## Finding the share of Se replaced by S at which MgSe (NiAs type) reaches the wanted lattice parameter c

For MgSe (NiAs type), the aim is to find the share of Se replaced by S at which the lattice parameter c becomes 6.238 Å, within 0.010 Å. This was done with PET-OMAD-S, using UPET 0.3.1. Keep in mind that we can run it at 0, 16.7, 66.7, 83.3 and 100 %, and at no other setting.

At 100 %, the first calculation gave 6.158 Å. Next comes 66.7 %, with a result of 6.236 Å. The reason for this choice is that the first run, at an end of the available settings, gave a value that was too low, which leaves only one side open. This result is close enough to 6.238 Å, so no further runs are needed. The search took two runs in total.